# Dependence of the mean nearest-neighbour distance of AlGaIn2Sb4 (P-4m2) on the strain along [001] under uniaxial stress

To determine the strain along [001] under uniaxial stress at which AlGaIn2Sb4 (P-4m2) attains a mean nearest-neighbour distance of 2.7317 Å, within 0.0005 Å, a series of PBE+D3(BJ) calculations was carried out in CP2K. Only the settings 0, +1, +2 and +3 % can be examined, as the runs are restricted to these values.

The value obtained at +3 %, the starting point, is 2.7348 Å. It is known that stretching a crystal usually moves its atoms apart. As the result so far was too high, the search continued with +2 %, yielding 2.7315 Å. This lies within the tolerance, and the search ended there. An interpolation between the calculated points places an exact value of 2.7317 Å near +2.06 %.